We want to find the share of O replaced by N that brings the distance to the site's neighbours of Ti2O (CdI2 type) to 2.0971 Å, with a tolerance of 0.0006 Å, using r2SCAN calculations in the unnamed code. The setting cannot be varied freely here, because results can be obtained at 0, 5.56, 11.11 and 25 % and at no other values.

The first run, at 25 %, gives 2.0956 Å. With the first setting taken from one end of the range, the value it gives is too low, and so the search can only continue in one direction. Moving on to 11.11 %, we obtain 2.0957 Å. The value moved the right way, though not far enough. A run further on, at 5.56 %, gives 2.0971 Å. The result lies within the tolerance, and the search for 2.0971 Å is complete after three runs.